For SiGe6Sn (R3m), we look for the biaxial strain in the (11-20) plane at which the density comes to 4.85 g/cm³, within 0.01 g/cm³. Each run is a calculation with GFN1-xTB in tblite 0.8.0. Calculations are available only at the following settings: -1, 0, +1 and +2 %.

At 0 %, the first calculation gives 4.83 g/cm³. The value so far is too low. Since stretching a crystal usually lowers its density, the next setting should lie on the side this indicates, so we try -1 %. It gives 4.88 g/cm³. Since -1 % and 0 % are adjacent settings and their results bracket 4.85 g/cm³ without either being close enough, no setting satisfies the target. The best we can do is 0 %, which gives 4.83 g/cm³. A straight line through the two results crosses the target near -0.4 %.